Here we search 11 crystals that contain oxygen for one with an electronic permittivity of 5.34, with a tolerance of 0.10. Each step is an LDA calculation in the unnamed code for a single candidate. The structures used here were relaxed beforehand with PBEsol, another method. Before we start, it helps to look at the band gap of each candidate, which is known from earlier calculations.

| candidate | structure | band gap (eV) |
|---|---|---|
| Sr3V2O8 | R-3m | 3.59 |
| GeO2 | Pbcn | 1.86 |
| Ba3BPO3 | P6_3/mmc | 1.21 |
| TiO2 | Pbcn | 2.59 |
| CaZnC2O6 | R-3 | 3.95 |
| SiO2 | Pbcn | 5.62 |
| Li2TaNbO6 | R3 | 3.46 |
| SiO2 | P4_12_12 | 5.36 |
| MgZnO2 | R-3m | 2.25 |
| SrTiO3 | Amm2 | 1.85 |
| ZnCdC2O6 | R-3 | 3.20 |

For crystals that contain oxygen, earlier results suggest that a larger band gap usually goes with a lower electronic permittivity. This helps us decide which candidate to try. Starting with CaZnC2O6, we get an electronic permittivity of 3.15. The result is below the target. Following the rule of thumb, we move to a smaller band gap and choose GeO2 (1.86 eV), which gives 4.59. Too low. The next candidate should have a smaller band gap, so we take Ba3BPO3, at 1.21 eV, and get 5.31. This lies within the tolerance, so the search ends with this crystal.